### Band gap of crystals that contain scandium: search for a target value

Which of 13 crystals that contain scandium has a band gap of 3.623 eV, within 0.100 eV? The band gap is calculated with WC in Elk, one candidate at a time. The crystal structures were relaxed beforehand with PBEsol. Below, each candidate is listed with its known mean atomic mass.

| candidate | structure | mean atomic mass (u) |
|---|---|---|
| ScN | P6_3/mmc | 29.5 |
| ScInN2 | P-4m2 | 46.9 |
| LaScO3 | P3m1 | 46.4 |
| ScNiSb | half-Heusler | 75.1 |
| KScO2 | R-3m | 29.0 |
| LaSc2S4Br | P4/mmm | 54.6 |
| ScRu | CsCl type | 73.0 |
| Sc2ZrAs2S2 | Pmmm | 56.4 |
| Sc3HfN4 | Pm-3m | 46.2 |
| ScRh | CsCl type | 73.9 |
| ScAu2 | I4/mmm | 146.3 |
| ScF3 | ReO3 type | 25.5 |
| Sc3Rh2Ru | P-3m1 | 73.6 |

Earlier results for crystals that contain scandium show that those with a higher mean atomic mass mostly have a smaller band gap. This trend guided the choice of candidates. The first candidate is ScF3, with a band gap of 6.219 eV. With the value too high, the next candidate is ScRu, with a higher mean atomic mass (73.0 u). It yields 0.000 eV. A straight line through the last two points suggests a mean atomic mass of about 45.3 u, so Sc3HfN4, with 46.2 u, is next. It gives 0.000 eV. Since the value is below the target, KScO2 is chosen for its lower mean atomic mass of 29.0 u. Its result is 3.622 eV. This is the crystal sought. The search took four runs.